Finding the pressure that gives Ca2AuN (Heusler) a chosen mean nearest-neighbour distance

Here is our question. At which pressure does the mean nearest-neighbour distance of Ca2AuN (Heusler) reach 2.8895 Å, within 0.0050 Å? We answer it with PBEsol calculations in GPAW. Keep in mind that only a few settings are available. They are 0, 2.5, 5, 7.5 and 10 GPa.

We begin at 2.5 GPa. The first run gives 2.8557 Å. The current value is too low. Here the physics helps, since pressure usually brings the atoms closer together. The next setting is therefore 0 GPa. It gives 2.8871 Å. This is within the tolerance. So the search stops here.